Target: density = 9.4 g/cm³ ± 0.1 g/cm³. Candidates: 11 crystals with the antifluorite structure. Method: PET-OMat-S in UPET, one candidate per run. For every candidate the mean atomic mass is available in advance:

```
candidate  mean atomic mass (u)
In2Ag                       113
Zn2Ge                        68
Cu2Te                        85
Hf2Ni                       139
Co2Si                        49
V2Co                         54
Li2Te                        47
Al2Ir                        82
In2Sn                       116
Cd2Pb                       144
Ga2Au                       112
```

Rule from earlier results, limited to crystals with the antifluorite structure: a higher mean atomic mass mostly goes with a higher density. This rule guides the choice.

Run 1: Hf2Ni, 11.6 g/cm³. Since the value lies above the target, Ga2Au is chosen for its lower mean atomic mass of 112 u. It yields 9.4 g/cm³. With this result the crystal matches the target of 9.4 g/cm³ within the tolerance, and the search stops.